Goal: among 13 crystals that contain strontium, one with a mean nearest-neighbour distance of 2.246 Å, within 0.030 Å. The mean nearest-neighbour distance is calculated per candidate with AM05 in VASP.

The mean atomic mass needs no new calculation. Its values for all candidates are:

| candidate | structure | mean atomic mass (u) |
|---|---|---|
| SrTaO3 | cubic perovskite | 63 |
| BaSrHf2O6 | P4/mmm | 68 |
| SrMgTe2 | P4/mmm | 92 |
| Sr2ZnWO6 | Fm-3m | 52 |
| SrMgO2 | P4/mmm | 36 |
| Sr2TiSnO6 | I4/m | 44 |
| SrMgSe2 | P4/mmm | 67 |
| Sr2TiPbO6 | P4/mmm | 53 |
| SrNi2Ge2 | I4/mmm | 70 |
| SrHf2SnO6 | P4/mmm | 66 |
| Sr2ZrTiO6 | I4/m | 41 |
| SrCa3Nb2O9 | P-3m1 | 36 |
| SrMgS2 | P4/mmm | 44 |

Earlier results for crystals that contain strontium suggest a rule. Those with a higher mean atomic mass mostly show a larger mean nearest-neighbour distance, and this steers the choice. For Sr2ZnWO6, the first candidate, the calculation gives 2.110 Å. The result falls short of the target. We pick a crystal with a higher mean atomic mass, SrTaO3 at 63 u, and obtain 2.179 Å. Drawing a straight line through the last two results gives a mean atomic mass of about 74 u for the target. Next, then, is SrNi2Ge2 (70 u), with 2.529 Å. A straight line through the last two results puts the target at a mean atomic mass of about 64 u. Of those left, SrHf2SnO6 comes nearest (66 u), and it gives 2.217 Å. With this result the target of 2.246 Å is met, and the search among the crystals is complete.